We search 11 crystals of three elements for a transverse speed of sound of 4.711 km/s within 0.100 km/s, running PET-OMAD-S in UPET for one candidate after another.

Earlier calculations give the following values of volume per atom for the candidates.

\begin{tabular}{lrr}
\hline
candidate & structure & volume per atom (Å³) \\
\hline
PdPtSe4 & Pca2\_1 & 19.3 \\
NbVC2 & P4/mmm & 10.0 \\
Ta4C3N & Pm-3m & 10.8 \\
YGa5N6 & P2/m & 10.3 \\
Cs2RbCl3 & P-3m1 & 32.3 \\
CsCaH3 & cubic perovskite & 18.7 \\
VMoSi4 & C2/m & 12.9 \\
TaNbBi2 & Imm2 & 22.4 \\
SrMg4Si3 & P4/mmm & 21.6 \\
Pt6Si2Ge & Fmmm & 15.6 \\
Nb8C3N3 & C222 & 12.0 \\
\hline
\end{tabular}

Among crystals of three elements, a larger volume per atom has mostly gone with a lower transverse speed of sound in earlier results. The search uses this to pick candidates. The first candidate is Pt6Si2Ge, with a transverse speed of sound of 1.792 km/s. That is too low, so a crystal with a smaller volume per atom comes next: NbVC2, with a volume per atom of 10.0 Å³. It gives 4.727 km/s. This crystal meets the target of 4.711 km/s within tolerance, so the search stops.